### Biaxial strain in the (11-20) plane needed to reach a target volume per atom in CaMgO2 (R-3m)

Using rigid-ion Morse in LAMMPS, we determine at which biaxial strain in the (11-20) plane the volume per atom of CaMgO2 (R-3m) comes to 11.814 Å³, within 0.020 Å³. Keep in mind that runs exist only for -2, -1, 0, +1 and +2 %, so the answer must be one of these settings.

We begin at -1 %, where the calculation gives 11.424 Å³.

Because stretching a crystal usually gives it more volume, a result that is too low tells us which side to search on. The next run uses 0 % and gives 11.544 Å³.

Drawing a straight line through the last two points gives about +2.2 % for the target. The nearest setting we can use is +2 %. It gives 11.803 Å³.

This is close enough to 11.814 Å³ to stop, after three runs in total.